Search over 13 crystals of space group Cm that contain phosphorus. Target formation energy: -0.1336 eV/atom within 0.0300 eV/atom. Each candidate is a separate PBEsol calculation in VASP. Earlier calculations give the volume per atom for every candidate. These values are listed here.

| candidate | volume per atom (Å³) |
|---|---|
| Ga2SbAs2P | 23.8 |
| Ga7SbAs2P4 | 21.9 |
| Al3In5As4P4 | 24.7 |
| TaNbP4 | 15.6 |
| Al2In4AsPN4 | 17.1 |
| Al5GaP4N2 | 16.6 |
| Ga2SbP | 24.0 |
| Au4Pb2SbAs2P | 24.6 |
| In2B5Sb5P2 | 18.7 |
| Ga2In2Sb3P | 29.1 |
| Al5In3Sb4As2P2 | 27.0 |
| Al3B3P2N4 | 10.7 |
| In2CdSnAs3P | 27.4 |

Among crystals of space group Cm that contain phosphorus, a larger volume per atom mostly goes with a higher formation energy. This is known from earlier results. The search uses it to pick candidates.

1. The first candidate is Al5GaP4N2. Its formation energy comes out as -0.6018 eV/atom.
2. The value is too low, so the search moves to a larger volume per atom. Al3In5As4P4 has 24.7 Å³, and its result is -0.2887 eV/atom.
3. Linear estimate from the last two results: volume per atom of about 28.7 Å³. Nearest remaining candidate: Ga2In2Sb3P, 29.1 Å³. Result: -0.0948 eV/atom.
4. A straight line through the last two results puts the target at a volume per atom of about 28.2 Å³. In2CdSnAs3P comes nearest among those left, at 27.4 Å³. It gives -0.1392 eV/atom.

The target was -0.1336 eV/atom. This crystal meets it. No further candidates are needed.